The task is to find, among 11 crystals of four elements, one with a density of 7.952 g/cm³, to within 0.200 g/cm³. Each candidate is calculated separately with SevenNet-l3i5 in SevenNet. Before the search begins, the mean atomic mass is already available for every candidate, as shown below.

| candidate | mean atomic mass (u) |
|---|---|
| NaLiTa2O6 (Cmmm) | 49 |
| Li2TaNbSe6 (R-3) | 76 |
| AlGaCu2O4 (P2/m) | 36 |
| ZrHfPb2O6 (Amm2) | 78 |
| LaTiAl2O6 (P4/mmm) | 34 |
| Cu2HgSiO4 (P-3m1) | 52 |
| Cr4FeCuS8 (F-43m) | 42 |
| MgZn3Se2S2 (R3m) | 55 |
| ZrHfTi2N4 (I4/mmm) | 53 |
| HfTiSbP (P6_3mc) | 95 |
| ZrHf2TiO8 (C222) | 52 |

Within crystals of four elements, the density has mostly been higher where the mean atomic mass is higher, according to earlier results. This rule, limited to crystals of four elements, steers the choice of candidates.

The first calculation, for MgZn3Se2S2, gives a density of 4.055 g/cm³. Because this is too low, we try HfTiSbP, which has a higher mean atomic mass (95 u), and obtain 8.078 g/cm³. This crystal is the one that was looked for, so the search ends here.